# Picking one of the crystals that contain scandium by its volume per atom

We search 12 crystals that contain scandium for a volume per atom of 12.72 Å³, allowing 0.10 Å³ either way. One candidate at a time, the volume per atom is calculated with PBEsol in VASP 6.6.1.

We already know the mean atomic mass of all candidates, as the following table shows.

```
candidate     structure  mean atomic mass (u)
Sc2Al2GaInN6       P4mm                  34.4
Sc3CoC4            Immm                  30.2
Y3Sc2In3N8           Cm                  50.8
ScGaN2              R3m                  35.7
YScAl4N6             Cm                  27.2
ScAlSb2O6          C2/m                  41.1
ScAl8Co4         I4/mmm                  38.2
ScGaN2         I4_1/amd                  35.7
ScTaNbAlO8           Cm                  39.5
Sc3AlCd2O8         R-3m                  36.8
Y2Sc2InN5          Immm                  45.3
Sc2AlN3              R3                  26.5
```

Earlier results for crystals that contain scandium show that those with a higher mean atomic mass mostly have a larger volume per atom as well. We use this to guide the choice among the candidates. The first candidate is Sc3AlCd2O8, and its volume per atom comes out at 12.29 Å³. The result is below the target. We therefore move to a higher mean atomic mass and try ScTaNbAlO8 (39.5 u), which gives 12.72 Å³. This is the crystal we were looking for.